# Target maximum zone-centre phonon frequency without LO shift: a search across crystals with the cubic Laves structure

The aim of this search is a maximum zone-centre phonon frequency without LO shift of 218.40 cm⁻¹ within 4.00 cm⁻¹ among 13 crystals with the cubic Laves structure. The maximum zone-centre phonon frequency without LO shift of each candidate was calculated individually with MACE-MPA-0 in MACE 0.3.16.

Earlier calculations provide the mean nearest-neighbour distance for each candidate, as listed in the following table.

| candidate | mean nearest-neighbour distance (Å) |
|---|---|
| TaV2 | 2.6680 |
| V2Mo | 2.6114 |
| ZrCr2 | 2.6807 |
| HfNi2 | 2.5923 |
| MgRu2 | 2.7203 |
| ThPt2 | 2.9270 |
| ZrMo2 | 2.8436 |
| Au2Pb | 3.0440 |
| CaPd2 | 2.8990 |
| YIr2 | 2.8358 |
| TaZn2 | 2.6498 |
| CaRh2 | 2.8401 |
| TiZn2 | 2.6653 |

In earlier results for crystals with the cubic Laves structure, the ones whose mean nearest-neighbour distance is larger mostly have a maximum zone-centre phonon frequency without LO shift that is lower. This trend, which I apply only within crystals with the cubic Laves structure, guided the choice. Starting with MgRu2, I obtain 242.49 cm⁻¹. Because this is too high, I picked YIr2 next, with a larger mean nearest-neighbour distance (2.8358 Å). The calculation yields 219.30 cm⁻¹. That is within the tolerance of the target, and I stopped the search at this crystal.